This search looked for a crystal among 12 films that contain zinc with a surface energy of 0.71 J/m², within 0.03 J/m². The surface energy was computed one candidate at a time, with CHGNet 0.3.0 in the chgnet package.

Earlier calculations had given the mean nearest-neighbour distance for each candidate, as shown in the following table.

```json
[
  {"candidate": "Zn2BeTeSe2(11-20)", "crystal structure": "P3m1", "film": "6.0 Å", "mean nearest-neighbour distance (Å)": 2.33},
  {"candidate": "La2ZnNiO6(11-20)", "crystal structure": "R-3", "film": "11.0 Å", "mean nearest-neighbour distance (Å)": 2.01},
  {"candidate": "Mg3ZnO4(110)", "crystal structure": "P4/mmm", "film": "10.6 Å", "mean nearest-neighbour distance (Å)": 2.11},
  {"candidate": "Mg2ZnO3(10-10)", "crystal structure": "P-3m1", "film": "10.4 Å", "mean nearest-neighbour distance (Å)": 2.01},
  {"candidate": "ZnCd3Se2S2(010)", "crystal structure": "Cm", "film": "6.3 Å", "mean nearest-neighbour distance (Å)": 2.46},
  {"candidate": "SrZn2As2(11-20)", "crystal structure": "P-3m1", "film": "6.4 Å", "mean nearest-neighbour distance (Å)": 2.62},
  {"candidate": "ZnCdO2(11-20)", "crystal structure": "R3m", "film": "5.1 Å", "mean nearest-neighbour distance (Å)": 1.98},
  {"candidate": "MgZn2Te2Se(010)", "crystal structure": "Imm2", "film": "8.6 Å", "mean nearest-neighbour distance (Å)": 2.56},
  {"candidate": "MgZnO2(11-20)", "crystal structure": "P3m1", "film": "8.2 Å", "mean nearest-neighbour distance (Å)": 1.95},
  {"candidate": "Zn2CdS3(100)", "crystal structure": "I-4m2", "film": "5.9 Å", "mean nearest-neighbour distance (Å)": 2.35},
  {"candidate": "Mg2Zn2CdTe5(010)", "crystal structure": "Imm2", "film": "6.7 Å", "mean nearest-neighbour distance (Å)": 2.69},
  {"candidate": "ZnBeO2(110)", "crystal structure": "I-42d", "film": "7.5 Å", "mean nearest-neighbour distance (Å)": 1.69}
]
```

Among films that contain zinc, a larger mean nearest-neighbour distance had mostly come with a lower surface energy in earlier results, so this trend was followed when picking candidates.

I started with MgZn2Te2Se(010), which gave 0.18 J/m². Because the result was too low, the search turned to a smaller mean nearest-neighbour distance. Zn2BeTeSe2(11-20), with a mean nearest-neighbour distance of 2.33 Å, gave 0.27 J/m². This was too low, so a crystal with a smaller mean nearest-neighbour distance was chosen next: Mg3ZnO4(110), whose mean nearest-neighbour distance was 2.11 Å. It gave 0.71 J/m². Since this was close enough to 0.71 J/m², this crystal was the one looked for and the search ended after three runs.